The aim is an elastic constant C11 of 92 GPa for MgAgSb (half-Heusler), with a tolerance of 2 GPa. The required pressure is located by a series of PBEsol calculations in VASP. The settings considered here are restricted to 0, 1.5, 3 and 6 GPa.

Starting at 0 GPa, the calculation gives 83 GPa. The first calculation used the setting at one end of the range and gave a value below the target. The search was accordingly restricted to the remaining side, where 1.5 GPa yielded 91 GPa. The result is therefore sufficiently close to the target of 92 GPa, and no further runs were needed.